**Adjusting share of Sb replaced by As to reach a target volume per atom for InSb (zinc blende)**

The aim here is to find the share of Sb replaced by As for which InSb (zinc blende) has a volume per atom of 31.92 Å³, to within 0.30 Å³. Calculations were carried out with SIESTA at the WC level. Runs are available at 0, 25, 50, 75 and 100 % and at no other settings.

The first run, at 75 %, gives 30.31 Å³.

This is too low, and since a single run does not indicate which direction to take, a second run was performed at 100 %. It gives 28.75 Å³.

A straight line through the last two runs reaches the target at about 49 %. The nearest available setting is 50 %, which gives 31.91 Å³.

This lies within the tolerance, and the search ends here.